The aim of this series of runs is to find the pressure at which the lattice parameter a of LaMgScO4 (I4mm) reaches 3.7915 Å, within 0.0040 Å. Each run is a PBEsol calculation in Quantum ESPRESSO. Because runs are possible only at 0, 2, 4 and 8 GPa, any setting outside this list lies beyond what the data set can address.

The initial run is made at 0 GPa and gives 3.8035 Å.

The result up to here was too high. Given that pressure usually shortens the lattice parameters, the appropriate next setting was 4 GPa, and it gave 3.7653 Å.

Drawing a straight line through the two most recent results puts the target at about 1.3 GPa. The closest setting that can be used is 2 GPa, which gives 3.7835 Å.

Between the neighbouring settings 0 GPa and 2 GPa the result passes the target of 3.7915 Å, but neither of them lands within the tolerance, and no setting satisfies the search. The nearest result belongs to 2 GPa, with 3.7835 Å. Interpolating linearly between the two gives an estimate of about 1.2 GPa.